Matching a prescribed shear modulus within a set of crystals that contain cadmium

Among 10 crystals that contain cadmium, the aim is to find one with a shear modulus of 14.9 GPa, within 0.8 GPa, calculating one candidate at a time with PBE in the unnamed code.

For each candidate, the mean nearest-neighbour distance is already known from earlier calculations and is given in the following table.

```
candidate     structure  mean nearest-neighbour distance (Å)
Mg2ZnCdO4            Cm                               2.0160
Zn4Cd3HgSe8         R3m                               2.5339
CdAs               Pbca                               2.5766
Na2CdSi           F-43m                               3.0169
Ba2Cd2BiAsF2     P2_1/m                               2.7595
CdHg2Se3           P3m1                               2.6984
CdSnP2            I-42d                               2.5615
Ga2CdO4          spinel                               2.0563
ZnCd4S5            Imm2                               2.4828
MgZn2CdTe4        P-4m2                               2.7290
```

Within crystals that contain cadmium, earlier results show that the shear modulus is mostly lower where the mean nearest-neighbour distance is larger. This tendency guides the selection. First, Mg2ZnCdO4 is calculated, giving a shear modulus of 35.6 GPa. Since the value is too high, a crystal with a larger mean nearest-neighbour distance is chosen next. This is CdSnP2, with 2.5615 Å, and it gives 28.9 GPa. To bring the value down, the next candidate is Ba2Cd2BiAsF2, whose mean nearest-neighbour distance is larger at 2.7595 Å. The result is 19.2 GPa. Too high a result points to a larger mean nearest-neighbour distance, and Na2CdSi, at 3.0169 Å, is calculated next, yielding 14.8 GPa. Since the result is close enough to the target of 14.9 GPa, this is the crystal sought, found after four runs.